The aim is to find the thickness of a film with (110) faces at which the mean nearest-neighbour distance of HfPtGe (half-Heusler) equals 2.584 Å, within a tolerance of 0.001 Å. The calculations use PBEsol in Quantum ESPRESSO. The set of settings at which calculations were possible is limited to 4.3, 6.5, 8.6 and 10.8 Å.

At 6.5 Å, the initial run yields 2.581 Å.

The result falls short of the target, but one run alone does not show which way to move. A second run at 8.6 Å gives 2.582 Å.

The direction was correct but the step too small. A further run at 10.8 Å yields 2.585 Å.

Since this agrees with the target of 2.584 Å to within the tolerance, the search concludes after three runs.